The target was a volume per atom of 35.86 Å³ for CdSnSb2 (P3m1), within 0.03 Å³, reached by varying the strain along [0001] under uniaxial stress. The calculations used r2SCAN in VASP 6.6.1. Runs were possible only at 0, +1, +2 and +3 %.

A first calculation at 0 % returned 35.25 Å³. The last value came out too low. As stretching a crystal usually gives it more volume, the appropriate side was clear, and +2 % produced 35.66 Å³. A straight line through the last two runs reached the target at about +3.0 %. The nearest available setting, +3 %, gave 35.87 Å³. As this lay within the tolerance, the search stopped here, having used three runs.